The question is at which biaxial strain in the (001) plane the in-plane stress of TiVCo2Si2 (P2_1/m) reaches 7.51 GPa, within 0.80 GPa. I answered it with LDA calculations in VASP. Only -2, -1, +1 and +2 % are available as settings for the runs.

At −2 %, the first calculation gives −7.98 GPa. So far the value is too low. The next setting follows from the fact that more stretching needs more tensile stress, which points to +1 %. Its result is 3.66 GPa. A linear estimate from the last two points puts the target near +2.0 %. The closest setting that can be run is +2 %, and it gives 7.04 GPa. With this result inside the tolerance, the search is complete after three runs.